This search aims to find the strain along [111] under uniaxial stress at which PbTe (rock salt) attains a volume per atom of 35.48 Å³, to within 0.01 Å³, using CHGNet 0.3.0 calculations in the chgnet package. Only the settings -1.5, -0.75, 0, +0.75 and +1.5 % were available for the calculations, and any answer must be drawn from them.

A first calculation at 0 % gives 35.52 Å³. The value so far was too high. Because stretching a crystal usually gives it more volume, the next run used −0.75 %, which gave 35.48 Å³. This meets the target of 35.48 Å³ within the tolerance, and the search stops.